Biaxial strain in the (0001) plane required for a target density in SiGe3Sn4 (P3m1)

This memo describes a search for the biaxial strain in the (0001) plane at which SiGe3Sn4 (P3m1) has a density of 4.83 g/cm³, within 0.02 g/cm³. Each run is a calculation with PBE in VASP 6.6.1. Only the settings -1.5, 0, +1.5 and +3 % can be used for the calculations.

Starting at 0 %, the calculation gives 5.06 g/cm³. The value so far is too high. Since stretching a crystal usually lowers its density, the next run moves to +1.5 %, which gives 4.94 g/cm³.

A straight line through the last two runs reaches the target at about +2.9 %. The nearest available setting is +3 %, which gives 4.83 g/cm³. This is within the tolerance, so the search ends here after three runs.